For PdPtIr2Si4 (Pm), the task is to tune the biaxial strain in the (001) plane until the in-plane stress is 3.9 GPa, within 0.5 GPa. Each setting is calculated with PET-MAD-S 1.6 in UPET. Only the settings -1.6, -0.8, +0.8 and +1.6 % are available for runs.

The search begins at -1.6 %, with a result of -5.5 GPa. Our current value was too low. Physics helps here: more stretching needs more tensile stress. That fixes the side of the next setting, +0.8 %, and the run there gave 2.5 GPa. We are closer but not there yet, so we continued in the same direction to +1.6 %. It gives 4.8 GPa. The search ends without a match. The target, 3.9 GPa, falls between the results for the neighbouring settings +0.8 % and +1.6 %, and both lie outside the tolerance. We report +1.6 %, with 4.8 GPa, as the closest. A linear interpolation suggests the target would be reached at about +1.29 %.